To find the biaxial strain in the (001) plane at which KCu4S3 (P4/mmm) had a strain normal to the plane of −2.44 %, within 0.20 %, a series of PBEsol calculations was run in the unnamed code. The calculations were restricted to the settings -2, -1, +1 and +2 %, and no other values were accessible.

The first run, at −2 %, gave 2.55 %. The value so far was too high. Since a crystal that is stretched in a plane usually gets thinner across it, the next run used −1 %, which gave 1.24 %.

A straight line through the last two runs reached the target at about +1.8 %. The nearest available setting was +2 %, which gave −2.32 %. This met the target within the tolerance, which concluded the search.